This experiment searches 11 crystals that contain arsenic for a density of 6.558 g/cm³, with a tolerance of 0.100 g/cm³. The density of each candidate is obtained separately with PBE+D3(BJ) in GPAW. Known mean atomic mass of the candidates:

```
candidate	structure	mean atomic mass (u)
AlB5As6	Amm2	44
Sb5AsTe3Se3	P3m1	109
AlGa4InAs6	C222	73
SnAsBr	P3m1	91
AlGa2SbAs2	P3m1	73
Bi7AsS4	P3m1	139
TaAsI	P-6m2	128
AlCuAsI	R3m	73
In3Sb2As	Imm2	110
Sb3AsTe5Se	Cm	116
Ga3InAs2P2	Cm	67
```

For crystals that contain arsenic, previous results show that the density is mostly higher where the mean atomic mass is higher. The next candidate is chosen with this in mind.

1. The first candidate is Ga3InAs2P2, and its density comes out at 4.827 g/cm³.
2. The result falls short of the target. The next candidate therefore has a higher mean atomic mass: Sb5AsTe3Se3 (109 u), which gives 6.473 g/cm³.

This crystal meets the target of 6.558 g/cm³, which concludes the search after two runs.